To find which of 10 crystals of two elements reaches an electronic permittivity of 3.59 within 0.10, calculations with r2SCAN+D4 in the unnamed code are made candidate by candidate. For each candidate, earlier calculations give the minimum direct gap shown in the table.

```
candidate    structure  minimum direct gap (eV)
KCl          rock salt                    5.867
CdS        zinc blende                    1.569
SiO2              Pa-3                    5.476
SrO          rock salt                    3.872
ZnS             P6_3mc                    2.794
CaO          rock salt                    4.571
SiS2              Ibam                    3.510
CsCl         rock salt                    5.545
RbCl         rock salt                    5.588
CaF2          fluorite                    8.328
```

The choice is guided by earlier results for crystals of two elements: in these, a larger minimum direct gap mostly comes with a lower electronic permittivity.

1. To begin with, CsCl is calculated and yields 2.34.
2. The value falls short, so the choice falls on a smaller minimum direct gap: SiS2 (3.510 eV) yields 3.87.
3. A straight line through the last two results puts the target at a minimum direct gap of about 3.882 eV. Of those left, SrO comes nearest (3.872 eV), and it gives 3.52.

Since this is within the tolerance of the target value, this crystal is the one that was looked for, found after three runs.